## Finding the biaxial strain in the (10-10) plane that sets the density of SiGe (P-6m2)

We look for the biaxial strain in the (10-10) plane at which SiGe (P-6m2) has a density of 3.82 g/cm³. A deviation of up to 0.01 g/cm³ is accepted. Each run is a PBEsol calculation with GPAW. The list of possible settings is fixed: -1.5, -0.75, 0, +0.75 and +1.5 %. Runs at other settings are not possible.

The search begins at 0 %, with a result of 3.90 g/cm³.

The last result is too high. The relevant physics is that stretching a crystal usually lowers its density. +1.5 % lies on the side this suggests. Its result is 3.82 g/cm³. That is within the tolerance of the target. The search ends here.